Calculations with r2SCAN+D3(BJ) in VASP 6.6.1 show at which shear strain between [100] and [010] the band gap of Al5In2As6P (Cm) comes to 1.642 eV, within 0.009 eV. A separate relaxation with r2SCAN gave the crystal structures used here. The calculations can be done at 0, +1.8, +3.6 and +5.4 % only.

We start at +3.6 %. The result is 1.533 eV. The value is too low. A single run gives no direction, so we try +1.8 %. The result is 1.605 eV. This moved toward the target, but not far enough. We go further, to 0 %. The result is 1.637 eV. This meets the target of 1.642 eV within the tolerance. The search ends after three runs.